**Choice of pressure for a required mean nearest-neighbour distance in HfPbO3 (cubic perovskite)**

Task: find the pressure at which the mean nearest-neighbour distance of HfPbO3 (cubic perovskite) reaches 2.1963 Å, within 0.0030 Å. Calculations use r2SCAN in VASP. The calculations cover 0, 4, 8 and 16 GPa. No other settings are available.

The first run is at 0 GPa. It gives 2.2252 Å.
It is known that pressure usually brings the atoms closer together. The value is too high, so 8 GPa is the next setting. It gives 2.1961 Å.
That meets the target of 2.1963 Å within the tolerance. No further runs are needed.